Using SIESTA with LDA, runs for Mg2Zn3O5 (Imm2) at different values of biaxial strain in the (001) plane are made until the volume per atom comes within 0.006 Å³ of 11.447 Å³. We can run at -2.25, -1.5, -0.75 and 0 %, with nothing in between.

Starting point −2.25 % yields 11.399 Å³. Result too low at this point. It is known that stretching a crystal usually gives it more volume. Following that, −1.5 % was tried and gave 11.444 Å³. That is within tolerance, so the search stops here.